**Looking through crystals that contain fluorine for a crystal with a given minimum direct gap**

This search asks which of 13 crystals that contain fluorine reaches a minimum direct gap of 2.667 eV, within 0.200 eV. The minimum direct gap is computed for a single candidate at each step, with LDA in FLEUR MaX-R8.1. All calculations start from structures relaxed earlier with PBE+D3(BJ). For every candidate, the mean atomic mass is already known and listed here.

| candidate | structure | mean atomic mass (u) |
|---|---|---|
| HgF2 | rutile | 79.53 |
| PbF4 | I4/mmm | 56.64 |
| YF3 | Immm | 36.48 |
| CdF2 | rutile | 50.14 |
| Na4SrS2F2 | P4/mmm | 31.30 |
| BaSnF4 | P4/nmm | 55.34 |
| NbF5 | I4/m | 31.32 |
| TaF5 | I4/m | 45.99 |
| CaBiS2F | P4/nmm | 66.44 |
| CdF2 | P-3m1 | 50.14 |
| Na4SrTe2F2 | P4/mmm | 52.53 |
| LiYH2F2 | R3m | 22.64 |
| LuAgNF | R3m | 78.96 |

In earlier results for crystals that contain fluorine, mean atomic mass and minimum direct gap mostly move in opposite directions: a higher mean atomic mass tends to mean a smaller minimum direct gap.

Our first calculation is for YF3, and it gives a minimum direct gap of 7.019 eV. That is too high, so the next candidate should have a higher mean atomic mass: LuAgNF, with 78.96 u. It gives 0.764 eV. A linear estimate from the last two results points to a mean atomic mass near 66.04 u. Among those left, CaBiS2F is closest with 66.44 u, and its result is 0.724 eV. The rule of thumb does not hold for CaBiS2F, whose result moved away from the target. Other factors besides the mean atomic mass matter, so we carry on. We need to go up, so we try a lower mean atomic mass: CdF2 (rutile) at 50.14 u, which gives 2.575 eV. That matches the target of 2.667 eV, so this is the crystal we were looking for, found after four runs.